Using PBEsol in VASP, candidates from 10 elemental crystals are calculated one after another until one has a transverse speed of sound of 4.58 km/s, within 0.20 km/s. Candidates and their mean nearest-neighbour distance, known from earlier calculations:

| candidate | mean nearest-neighbour distance (Å) |
|---|---|
| Sr (C2/m) | 4.19 |
| Hf (fcc) | 3.12 |
| Ir (fcc) | 2.71 |
| Rb (hcp) | 4.94 |
| Si (diamond) | 2.35 |
| Rh (R-3m) | 2.67 |
| Gd (fcc) | 3.50 |
| Be (fcc) | 2.23 |
| Zr (P6/mmm) | 2.95 |
| Pb (diamond) | 2.99 |

The choice is guided by earlier results for elemental crystals: where the mean nearest-neighbour distance is larger, the transverse speed of sound is mostly lower.

Calculated first, Pb has a transverse speed of sound of 1.03 km/s.

Too low. Next comes Be, with a smaller mean nearest-neighbour distance of 2.23 Å, giving 7.67 km/s.

A linear estimate gives a mean nearest-neighbour distance of about 2.58 Å. The closest remaining candidate is Rh, at 2.67 Å, with 3.32 km/s.

That is too low, so a crystal with a smaller mean nearest-neighbour distance is next: Si (diamond), at 2.35 Å. It gives 5.15 km/s.

No match found. The expected mean nearest-neighbour distance runs from 2.35 Å to 2.67 Å, based on the results so far and the search rule. No untried candidate lies in this interval. The nearest result was that of Si (diamond), at 5.15 km/s.